# The biaxial strain in the (001) plane at which NbMoN2 (Pmm2) attains a given volume per atom

Which biaxial strain in the (001) plane brings the volume per atom of NbMoN2 (Pmm2) to 9.892 Å³, within 0.020 Å³, was established by successive PBEsol calculations with GPAW. Only the settings -3.6, -2.4, -1.2 and 0 % can be examined, as the runs are restricted to these values.

Starting at 0 %, the calculation gives 10.220 Å³.

Because stretching a crystal usually gives it more volume, a result that is too high points to the side of the range where -1.2 % lies, and the run at that setting gave 10.049 Å³.

A straight line through the last two results reaches the target at about -2.3 %. The nearest available setting is -2.4 %, which gives 9.884 Å³.

That result falls within the tolerance, which brought the search to an end.

The complete series of runs, in the order in which it was carried out, is given in the following table.

| strain (%) | volume per atom (Å³) |
|---|---|
| 0 | 10.220 |
| -1.2 | 10.049 |
| -2.4 | 9.884 |